Among 14 crystals that contain nickel, one with a mean nearest-neighbour distance of 2.5693 Å within 0.0100 Å is the goal. We compute the mean nearest-neighbour distance candidate by candidate with PET-OMat-S in UPET.

For every candidate, the mean atomic mass is available beforehand and appears in the table below.

```
candidate,structure,mean atomic mass (u)
Co2NiPt3,C2/m,127.0
NiRuSi2,P4mm,54.0
MgZr2In2CdNi4,Amm2,78.4
Zn2Ni3Sn2,C2/m,77.8
CoNiPt4,P4/nmm,149.7
VNiSi4,R-3m,37.0
CdNi3O4,Pm-3m,44.1
CoNiRu2,P3m1,79.9
Ni7RuSi4,P-3m1,52.0
TiCoNiCu,P4mm,57.3
Ni2RuSi6,P-3m1,43.0
Ni6PtRu,Pmm2,81.0
SrNiGe3,I4mm,72.8
Mn3FeNi7Pt5,P2,100.4
```

Among crystals that contain nickel, a higher mean atomic mass mostly goes with a larger mean nearest-neighbour distance, as earlier results show. The search uses this to pick candidates.

First in line is VNiSi4, with a calculated mean nearest-neighbour distance of 2.3624 Å. To raise the result, the next candidate is CoNiRu2, whose mean atomic mass of 79.9 u is higher. It gives 2.5261 Å. From the last two results, a linear estimate places the target at a mean atomic mass of about 91.2 u. We choose Mn3FeNi7Pt5, whose mean atomic mass of 100.4 u is nearest, and obtain 2.5656 Å. This crystal is the one the search looks for, so the search ends.